Task: find, among 13 crystals of space group Cm, a crystal whose density is 5.4 g/cm³ (tolerance 0.4 g/cm³). Method: r2SCAN, program: unnamed code, one candidate per run.

The mean atomic mass is already known for each candidate and is listed below.

| candidate | mean atomic mass (u) |
|---|---|
| Si4GeSn3 | 68 |
| La4C4SO3 | 57 |
| Zn2AlAgSO3 | 43 |
| Ta3CN2 | 97 |
| Ti4Al3Si5 | 34 |
| Co7PtSiGe7 | 72 |
| Pb4Se5S3 | 110 |
| GaAlP2 | 40 |
| TiW2CN2 | 76 |
| Zn3HgSe4 | 89 |
| Al3GaTe2S4 | 53 |
| SiGe8Sn | 73 |
| Ta5NbN3 | 116 |

Within crystals of space group Cm, earlier results show that candidates with a higher mean atomic mass mostly have a higher density. The next candidate is chosen accordingly. For Ti4Al3Si5, the first candidate, the calculated density is 3.9 g/cm³. To raise the result, GaAlP2 is taken next, with a higher mean atomic mass of 40 u. It gives 3.2 g/cm³. The result for GaAlP2 moved away from the target, against the rule of thumb. The mean atomic mass is therefore not all that counts. The search continues. Since the value is below the target, we move to a higher mean atomic mass and take La4C4SO3, whose mean atomic mass is 57 u. The result is 4.9 g/cm³. The linear estimate from the last two results is a mean atomic mass of about 62 u. The closest remaining candidate is Si4GeSn3, at 68 u, which gives 4.4 g/cm³. Si4GeSn3 breaks the rule of thumb: its result is further from the target. Other factors than the mean atomic mass matter here. The search continues. Since the value is below the target, we move to a higher mean atomic mass and take SiGe8Sn, whose mean atomic mass is 73 u. The result is 5.1 g/cm³. This crystal meets the target 5.4 g/cm³ within the tolerance, so it is the one sought. The search ends after five runs.